Our question: which of 12 crystals of space group P4/mmm has a heat capacity at 300 K of 22.2 J/(K·mol of atoms), within 0.1 J/(K·mol of atoms)? We calculate the heat capacity at 300 K for one candidate at a time, with PET-OMAD-S in UPET. We already know the mean nearest-neighbour distance of every candidate from earlier calculations. Here they are.

\begin{tabular}{lr}
\hline
candidate & mean nearest-neighbour distance (Å) \\
\hline
ZnAlRh2 & 2.571 \\
TiRu6Mo & 2.681 \\
RbKBr2 & 3.356 \\
NiCu2Hg & 2.624 \\
RbKCl2 & 3.205 \\
Mg4SiGe & 2.742 \\
TiAl & 2.797 \\
Al2CoOs & 2.531 \\
AgPd & 2.775 \\
Al2CoRu & 2.517 \\
Ba2TeS & 3.339 \\
RbKF2 & 2.738 \\
\hline
\end{tabular}

We can use a trend seen in crystals of space group P4/mmm. Those with a larger mean nearest-neighbour distance mostly have a higher heat capacity at 300 K.

Candidate one is RbKCl2, with a result of 25.9 J/(K·mol of atoms). Above the target, so the next candidate should have a smaller mean nearest-neighbour distance. Al2CoRu, at 2.517 Å, gives 22.1 J/(K·mol of atoms). This crystal is the one we were looking for.